We search 16 crystals that contain oxygen for a mean nearest-neighbour distance of 2.17 Å, within 0.03 Å, calculating one candidate at a time with PBE+D3(BJ) in VASP 6.6.1. The following table lists the mean atomic mass of each candidate, which is already available.

| candidate | structure | mean atomic mass (u) |
|---|---|---|
| CuSnO2 | I4mm | 53.56 |
| Y2TeSeO | R3m | 80.08 |
| CdH2O2 | Cm | 29.28 |
| Zr2SiGeO8 | Pmm2 | 34.26 |
| GaCuO2 | P3m1 | 41.32 |
| In2O3 | R-3c | 55.53 |
| Mg3ZnO4 | P3m1 | 25.29 |
| Sn5O6 | P2_1/c | 62.69 |
| In2CdGeO6 | P-6m2 | 51.07 |
| Mg2SiO4 | I4/mmm | 20.10 |
| SiGeN2O | Cc | 28.95 |
| Sb2O5 | Cmcm | 46.22 |
| BaHg2SnO5 | P3m1 | 81.91 |
| MgSO | R3 | 24.12 |
| MgSiI2O2 | Pmm2 | 56.36 |
| Si3As2O9 | P6_3/m | 27.01 |

Since earlier results for crystals that contain oxygen mostly pair a higher mean atomic mass with a larger mean nearest-neighbour distance, the candidates are chosen accordingly.

Starting with Sb2O5, the result is 1.99 Å.

Being below the target, this calls for a higher mean atomic mass. MgSiI2O2, at 56.36 u, gives 2.18 Å.

This crystal satisfies the tolerance and is the one looked for, and the search concludes after two runs.